The question addressed here is at which pressure the volume per atom of HfMoO5 (Pmn2_1) reaches 13.736 Å³, within 0.030 Å³, and it is answered by PET-OMAD-S calculations in UPET 0.3.1. Calculations are available only at 0, 2, 4 and 6 GPa, so the answer can be given only in terms of these settings.

The first run, at 0 GPa, gives 14.089 Å³. The present value is too high. Given that pressure lowers the volume per atom, the appropriate step is towards 4 GPa, and the run at that setting returned 13.734 Å³. With this value inside the tolerance, the search is complete, having taken two runs in total. Interpolation between the calculated points places the setting for exactly 13.736 Å³ at about 3.98 GPa.